## Picking one of the crystals that contain oxygen by its minimum direct gap

We want to find, among 11 crystals that contain oxygen, one whose minimum direct gap is 4.29 eV to within 0.05 eV. Each candidate is calculated in turn with B3LYP in Quantum ESPRESSO. The geometries were taken from an earlier relaxation with PBE.

The following table lists the mean atomic mass of all candidates, which is already available.

```
candidate,structure,mean atomic mass (u)
YCrO3,R-3c,37.8
BaZrO3,cubic perovskite,55.3
TiO2,Pbca,26.6
Sc2Ti2O7,Fd-3m,27.1
NaNbO3,R3m,32.8
SrZrO3,cubic perovskite,45.4
La2Ti2O7,Fd-3m,44.1
KNbO3,R3m,36.0
SrTiO3,Amm2,36.7
LaYO3,P3m1,55.2
LiNbO3,R3m,29.6
```

Among crystals that contain oxygen, a higher mean atomic mass has mostly gone together with a larger minimum direct gap in earlier results. We use this to choose the next candidate.

For La2Ti2O7, the first candidate, the calculation yields 4.69 eV.

Because the result is too high, we choose YCrO3 next, whose mean atomic mass of 37.8 u is lower. Its value is 4.48 eV.

From a straight line through the previous two points, the target should correspond to a mean atomic mass near 32.1 u. NaNbO3, with 32.8 u, is the closest candidate left and comes out at 5.13 eV.

The result for NaNbO3 moved away from the target, against the rule of thumb, so the mean atomic mass is clearly not all that counts. The search continues. Because the result is too high, we choose TiO2 next, whose mean atomic mass of 26.6 u is lower. Its value is 4.14 eV.

The linear estimate from the last two results is a mean atomic mass of about 27.5 u, so we take Sc2Ti2O7, whose mean atomic mass of 27.1 u is nearest among those left. It gives 4.28 eV.

This crystal meets the tolerance, and the search closes after five runs.